The target is a strain normal to the plane of 2.1 % for Si3Ge5Sn2 (Imm2), within 0.2 %. I varied the biaxial strain in the (001) plane and calculated each setting with PET-OMAD-S in UPET. The runs are limited to -2, -1, +1 and +2 %.

The first run, at +1 %, gives -1.0 %. Right now the value is too low. Since a crystal that is stretched in a plane usually gets thinner across it, I moved to -1 %. The value there is 1.0 %. Drawing a straight line through the last two points puts the target near -2.1 %. The nearest setting I can use is -2 %. It gives 2.0 %. That is close enough to the target of 2.1 %, and I stopped there.